Among 8 crystals that contain nitrogen, one with a minimum direct gap of 0.88 eV is sought, within 0.20 eV. The candidates are calculated one by one with HSE03 in VASP 6.6.1. The crystal structures were relaxed with rev-vdW-DF2 before these calculations.

Below is the mean atomic mass of each candidate, known before the search.

```
candidate  structure  mean atomic mass (u)
GaB3P2N2       P-6m2                 24.01
AlB3P2N2       P-6m2                 18.67
BN          P6_3/mmc                 12.41
AlB3PN3        P-6m2                 16.55
BN              Fmm2                 12.41
BN             P-6m2                 12.41
BN         rock salt                 12.41
AlB5N6          Amm2                 13.76
```

Candidates are chosen with one trend in mind. In earlier results for crystals that contain nitrogen, those with a higher mean atomic mass mostly show a smaller minimum direct gap.

The first candidate is BN (P-6m2). Its minimum direct gap comes out as 5.57 eV.

This is too high. So a crystal with a higher mean atomic mass is next: GaB3P2N2, with 24.01 u. It gives 0.99 eV.

The search is complete after two runs. This crystal meets the target.